To find the biaxial strain in the (010) plane that brings the density of FeCo3 (Pmm2) to 9.15 g/cm³ (within 0.03 g/cm³), I ran a series of SevenNet-l3i5 calculations in SevenNet. The only settings I can do runs at are -3, -2, -1 and 0 %.

My first run was at −3 %, which gives 9.24 g/cm³.

The result so far is too high, and stretching a crystal usually lowers its density. That points to −2 %, and the run there gave 9.10 g/cm³. Between the neighbouring settings −3 % and −2 %, the result crosses 9.15 g/cm³, yet both miss the tolerance. The best I have is −2 %, at 9.10 g/cm³. If you draw a straight line between the two, it reaches 9.15 g/cm³ at about −2.4 %.